At which biaxial strain in the (0001) plane does the in-plane stress of LuRe6Sn6 (P6/mmm) reach -5.4 GPa, within 0.9 GPa? Calculations with PBEsol in VASP answer this. The calculations can be done at -2.4, -1.2, +1.2 and +2.4 % only.

The search begins at +2.4 %, with a result of 7.4 GPa. A value that is too high calls for a change of setting. Since more stretching needs more tensile stress, the change went toward -1.2 %. This gave -4.8 GPa. This is within the tolerance, and the search ends.